Screening films with (101) faces for a specified ionisation energy

For 14 films with (101) faces, the aim was to find one with an ionisation energy of 7.365 eV, within 0.200 eV. The ionisation energy was obtained one candidate at a time, with r2SCAN in the unnamed code. The band gap of each candidate is known from earlier calculations and is listed below.

```
candidate,crystal structure,film,band gap (eV)
SrAlGaS4(101),P4/nbm,9.2 Å,3.01
Ba3Lu2O6(101),I4/mmm,4.2 Å,2.96
LaNbO4(101),I4_1/a,14.6 Å,4.60
ZrO2(101),P4_2/nmc,5.9 Å,4.12
Mg4SiGe(101),P4/mmm,3.6 Å,1.08
ZrSO(101),P4/nmm,9.3 Å,1.66
MgTaNbO6(101),P-42_1m,8.4 Å,3.26
BeO(101),P4_2/mnm,9.3 Å,6.23
BaAlGeF(101),P4/nmm,7.7 Å,0.15
YVO4(101),I4_1/a,13.7 Å,3.34
Si2Sn(101),I4_1/amd,"8.0 Å, H-capped",0.96
HfSnO4(101),I4_1/amd,9.7 Å,2.62
SrAlGaSe4(101),P4/nbm,9.6 Å,2.41
SrB2C2(101),I4/mcm,8.9 Å,0.60
```

The candidates were chosen with the help of earlier results for films with (101) faces, in which a larger band gap mostly goes together with a higher ionisation energy. The first candidate taken was SrAlGaSe4(101), and its ionisation energy came out as 5.960 eV. Too low, so the search moved to a larger band gap, choosing ZrO2(101) at 4.12 eV. It gave 6.901 eV. From a straight line through the last two results, a band gap of about 4.96 eV would be needed. LaNbO4(101), with 4.60 eV, is the closest of those left and gave 5.504 eV. Against the rule of thumb, LaNbO4(101) took the result further from the target. Evidently the band gap is not the only thing that matters, and the search went on. To bring the result up, BeO(101) was taken next, as its band gap of 6.23 eV is larger. It gave 7.494 eV. This agrees with the target of 7.365 eV within the tolerance, and the search was concluded with this crystal. In total, four runs were made.